At what biaxial strain in the (0001) plane does the volume per atom of Ti2Si3C5 (R3m) reach 11.89 Å³, within 0.04 Å³? This is determined by calculations with PET-OMat-S in UPET. Calculations are possible at -2.4, -1.2, 0, +1.2 and +2.4 % and at no other settings.

Starting at 0 %, the result is 11.59 Å³. The value obtained is too low. Physically, stretching a crystal usually gives it more volume. The search accordingly proceeds to +1.2 %, with a result of 11.80 Å³. The last step went the right way but not far enough, so the next run is at +2.4 %. It gives 12.01 Å³. Result: no setting found. The target (11.89 Å³) lies between the values from +1.2 % and +2.4 %, two neighbouring settings, and both miss the tolerance. The closest value is 11.80 Å³, from +1.2 %. A linear estimate between them gives about +1.7 %.

The runs described above are tabulated here in chronological order.

```
strain (%)  volume per atom (Å³)
0                          11.59
1.2                        11.80
2.4                        12.01
```